The question is at which pressure the density of ZrTi3Si2Ge2 (Pm) reaches 6.17 g/cm³, within 0.03 g/cm³. Calculations with r2SCAN in VASP 6.6.1 answer it. The calculations cover only the settings 0, 4, 8, 12 and 16 GPa.

The first setting is 8 GPa. It gives 5.91 g/cm³. So far the value is too low. It is known that pressure raises the density. The search therefore moves to 12 GPa, which gives 6.04 g/cm³. By a linear estimate from the last two runs, the target lies at about 16.0 GPa. The next run is at 16 GPa, the closest setting. It gives 6.16 g/cm³. With this, the target is reached. Three runs were needed in total.